Screening films that contain hafnium for a given density of states near the Fermi level

The aim is to find which of 10 films that contain hafnium has a density of states near the Fermi level of 0.41 states/eV per atom, within 0.02 states/eV per atom. The density of states near the Fermi level is calculated with r2SCAN in the unnamed plane-wave code, one candidate at a time. From earlier calculations, the mean nearest-neighbour distance is known for every candidate. The values are shown below.

<table>
<tr><th>candidate</th><th>crystal structure</th><th>film</th><th>mean nearest-neighbour distance (Å)</th></tr>
<tr><td>HfSn2(0001)</td><td>–</td><td>13 Å, Sn at the surface</td><td>2.956</td></tr>
<tr><td>ZrHfN(100)</td><td>Cmmm</td><td>3.7 Å</td><td>2.193</td></tr>
<tr><td>ZrHfAg(001)</td><td>–</td><td>12 Å, Hf at the surface</td><td>2.976</td></tr>
<tr><td>HfVO4(010)</td><td>Cmmm</td><td>9.9 Å</td><td>1.933</td></tr>
<tr><td>Th3HfNi4(100)</td><td>–</td><td>14 Å, Hf at the surface</td><td>2.689</td></tr>
<tr><td>ZrHfCN(11-20)</td><td>R3m</td><td>9.7 Å</td><td>2.196</td></tr>
<tr><td>HfN(001)</td><td>rock salt</td><td>4.5 Å</td><td>2.242</td></tr>
<tr><td>HfTiMo2Si4(100)</td><td>C2/m</td><td>12.5 Å</td><td>2.477</td></tr>
<tr><td>Hf3N2(11-20)</td><td>R-3m</td><td>8.0 Å</td><td>2.146</td></tr>
<tr><td>Hf3CoPd2Ge3(010)</td><td>Amm2</td><td>11.8 Å</td><td>2.572</td></tr>
</table>

Earlier results for films that contain hafnium show that those with a larger mean nearest-neighbour distance mostly have a higher density of states near the Fermi level. This guides the choice of candidates.

1. For the first candidate, Th3HfNi4(100), the calculated density of states near the Fermi level is 0.92 states/eV per atom.
2. This is too high, so the next candidate should have a smaller mean nearest-neighbour distance: ZrHfCN(11-20), with 2.196 Å. It gives 0.34 states/eV per atom.
3. A straight line through the last two results places the target at a mean nearest-neighbour distance of about 2.256 Å. Of the remaining candidates, HfN(001) comes nearest, with 2.242 Å, and it gives 0.42 states/eV per atom.

Since this result is within the tolerance of the target value, the search among the candidates is complete.